We search 12 crystals of three elements for one with a band gap of 4.9 eV, within 0.2 eV, and calculate each candidate in turn with r2SCAN in VASP.

We start from the formation energy of each candidate, which earlier calculations provide. These values appear in the table below.

```
candidate,formation energy (eV/atom)
K2SnBr6 (P4/mnc),-1.48
TaAlFe2 (Heusler),-0.30
Cr3W2N5 (P-6m2),-0.35
CsCaBr3 (cubic perovskite),-2.37
LaAuSn (P6_3mc),-0.97
Na2Zr3Cl8 (R3m),-1.90
TlCdI3 (Cmcm),-0.87
TaRu3Si2 (P4/mmm),-0.58
ZnGeN2 (Pna2_1),-0.37
Na5Cl4F (I4/mmm),-2.14
In3Sb2P (P3m1),-0.23
ScZrAg6 (P-6m2),-0.06
```

For crystals of three elements, earlier results link a higher formation energy to a smaller band gap in most cases, and we pick candidates accordingly.

1. The first candidate is ZnGeN2, and its band gap comes out as 2.3 eV.
2. The result is too low. Next comes K2SnBr6, whose formation energy is lower at −1.48 eV/atom, and it yields 2.0 eV.
3. K2SnBr6 moves the result away from the target, which shows the limits of the formation energy as a guide. Since the value is too low, we try CsCaBr3, which has a lower formation energy (−2.37 eV/atom). It gives 5.2 eV.
4. A straight line through the last two results puts the target at a formation energy of about −2.29 eV/atom. Of the crystals left, Na5Cl4F comes nearest, with −2.14 eV/atom. It gives 5.0 eV.

So this crystal is the one we look for, found after four runs.